We seek the share of Al replaced by In that brings the density of ScAl3O6 (Cm) to 6.276 g/cm³, within 0.100 g/cm³, using PBEsol calculations in VASP 6.6.1. The admissible settings are 0, 33.3, 66.7 and 100 %, and no others.

The first run is at 33.3 % and gives 4.650 g/cm³. The result falls short of the target. To find the direction, a second run is made at 66.7 %, giving 5.579 g/cm³.

By a straight line through the last two points, the target lies at about 92 %. Next run at 100 %, the nearest possible setting, gives 6.263 g/cm³. This is within the tolerance, and the search ends.